For Al5InSb6 (Pm), the share of Sb replaced by As giving a formation energy of -0.4894 eV/atom (within 0.0200 eV/atom) is determined by a series of r2SCAN runs in VASP. Calculations are available for 0, 16.7, 66.7, 83.3 and 100 % only.

The first calculation, at 0 %, results in -0.2479 eV/atom. Since the value at the extreme setting was already too high, the search is limited to the settings on one side. 66.7 % is tried next and gives -0.4306 eV/atom. A linear estimate from the last two runs places the target at about 88 %, so the nearest available setting, 83.3 %, is used. It gives -0.5025 eV/atom. The target is thus met within the tolerance after three runs.